**Target in-plane stress of Zr3Ge3N8 (R3) by varying the biaxial strain in the (0001) plane**

We searched for the biaxial strain in the (0001) plane that brings the in-plane stress of Zr3Ge3N8 (R3) to 3.42 GPa within 0.40 GPa, using PET-MAD-S 1.6 in UPET 0.3.1. The calculations are limited to -2, -1, +1 and +2 %.

The run at −2 % comes first and gives −6.28 GPa. The value so far is too low. Since more stretching needs more tensile stress, the next setting is +1 %, which gives 2.15 GPa. The last step went the right way but not far enough, so the next run is at +2 %. It gives 3.18 GPa. This lies close enough to the target of 3.42 GPa, and the search is complete after three runs.